**Tuning the mean nearest-neighbour distance of SrCuO2 (Cmcm) by share of Sr replaced by Ba**

Target: a mean nearest-neighbour distance of 2.0532 Å for SrCuO2 (Cmcm), within 0.0010 Å. Setting: share of Sr replaced by Ba. Method: PBEsol in VASP 6.6.1. Calculations are available only at 0, 25, 50, 75 and 100 %.

The first run, at 0 %, gives 2.0297 Å. The search began at an end of the available settings. That result falls short of the target. The next candidate is 50 %, on the only side left. It yields 2.0393 Å. Still short of the target. A run further on, at 100 %, yields 2.0539 Å. This value is close enough to 2.0532 Å. The search is complete after three runs.